The question is which of 11 crystals that contain tin has a volume per atom of 26.70 Å³, to within 0.80 Å³. To answer it, we calculate the volume per atom candidate by candidate, using PBE in VASP. The table below lists the mean atomic mass of each candidate, which we already know.

```
candidate	structure	mean atomic mass (u)
PbSnS2	Pmm2	97.5
Sn2Sb2Se5	Cm	97.3
Sn3Pb4Te7	C2/m	148.4
BeCdSn2P4	I-4	60.3
Mg14HfSn	Amm2	39.8
Si3Ge4Sn	Cc	61.7
SnP	P-3m1	74.8
Sr2SnPbO6	P4/mmm	59.7
Li2Cu2SnS4	I-42m	43.1
Sr3FeSn2Sb	Cmce	96.8
SrSc2SnO6	R32	39.2
```

For crystals that contain tin, a higher mean atomic mass mostly goes with a larger volume per atom, as earlier results show. That helps us decide which candidate to try. For Sr2SnPbO6, the first one we try, the volume per atom is 14.83 Å³. The value is below the target. We move to a higher mean atomic mass and pick PbSnS2, with 97.5 u, which gives 26.41 Å³. That is the crystal we wanted. The search ends here.